**Matching a required minimum direct gap within crystals of two elements**

Which of 11 crystals of two elements has a minimum direct gap of 6.51 eV within 0.20 eV? Candidates are calculated one at a time with MS0 in VASP 6.6.1. Candidate mean nearest-neighbour distances from earlier calculations are tabulated below.

| candidate | structure | mean nearest-neighbour distance (Å) |
|---|---|---|
| Y2O3 | P-3m1 | 2.27 |
| AlSe | I4/mmm | 2.47 |
| WO3 | ReO3 type | 1.90 |
| MoSi2 | P6_222 | 2.55 |
| BeO | P4_2/mnm | 1.61 |
| TiO2 | I4_1/amd | 1.94 |
| SiO2 | rutile | 1.76 |
| SnS2 | I-42d | 2.41 |
| SiO2 | P2_1 | 1.60 |
| CdTe | zinc blende | 2.83 |
| CdTe | P3_121 | 2.85 |

For crystals of two elements, earlier results show that those with a larger mean nearest-neighbour distance mostly have a smaller minimum direct gap. The next candidate is chosen on this basis.

The first candidate is SnS2, with a minimum direct gap of 2.48 eV.

To raise the value, a crystal with a smaller mean nearest-neighbour distance is taken: BeO, at 1.61 Å. Its result is 8.27 eV.

By a linear estimate from the last two results, the target lies at a mean nearest-neighbour distance near 1.85 Å. WO3, at 1.90 Å, is the closest remaining candidate and gives 1.88 eV.

From a straight line through the two latest results, the target corresponds to a mean nearest-neighbour distance of about 1.69 Å. The next candidate is SiO2 (rutile), at 1.76 Å, with a result of 6.45 eV.

This crystal satisfies the requirement, so no further candidates are checked. Total: four runs.